Calculations with PBEsol in SIESTA 5.4.2 are used to determine the pressure at which SrS (rock salt) has a mean nearest-neighbour distance of 2.908 Å, within 0.006 Å. Calculations are available only at 0, 2, 4, 6 and 8 GPa, so the question can be answered only for these settings.

The first run, at 0 GPa, gives 2.995 Å.
As the result is too high and pressure usually brings the atoms closer together, the search moves to 2 GPa. That run gives 2.961 Å.
A straight line through the last two runs reaches the target at about 5.1 GPa. The nearest available setting is 6 GPa, which gives 2.905 Å.
That value is acceptable, and the search is complete.